Using r2SCAN+D4 in VASP, the formation energy was computed candidate by candidate to find, among 14 crystals that contain indium, one at -0.266 eV/atom within 0.060 eV/atom. The following table contains the mean atomic mass of all candidates, which was known in advance.

```
candidate      structure  mean atomic mass (u)
InSbSe3              R3m                  94.7
GaInSb2             P3m1                 107.0
GaInS2            P6_3mc                  62.2
InB3Sb4            P-43m                  79.3
InSb2BrO4         P4/mmm                  62.8
InP2BrO4          P4/mmm                  40.1
ZnIn2S4              R3m                  60.5
NaInI4              P3m1                 107.6
AgInTe2             R-3m                 119.5
InN          zinc blende                  64.4
AgInTe2            I-42d                 119.5
MgZn2GaInO6           Pm                  39.6
NaInBr4             P3m1                  76.2
InBiTe3              R3m                 141.3
```

The selection relied on a trend observed earlier for crystals that contain indium: where the mean atomic mass was higher, the formation energy was mostly higher as well.

The search started with NaInBr4 and obtained -1.094 eV/atom. Since the value fell short of the target, the next candidate was chosen with a higher mean atomic mass. The calculation for AgInTe2 (R-3m) (119.5 u) yielded -0.266 eV/atom. The result met the target of -0.266 eV/atom within the tolerance, and this crystal was taken as the one sought.